Search for the pressure that gives CoRu3Si4 (Pm) the wanted lattice parameter c

Using UPET 0.3.1 with PET-OMat-S, a series of runs for CoRu3Si4 (Pm) was made to locate the pressure that gives a lattice parameter c of 6.277 Å to within 0.002 Å. Only the settings 0, 2, 4 and 6 GPa were accessible in the calculations.

Starting at 0 GPa, the calculation yields 6.306 Å. The value obtained so far is too high. Since pressure usually shortens the lattice parameters, the next run uses 4 GPa, which gives 6.277 Å. This lies within the tolerance, so the search ends here.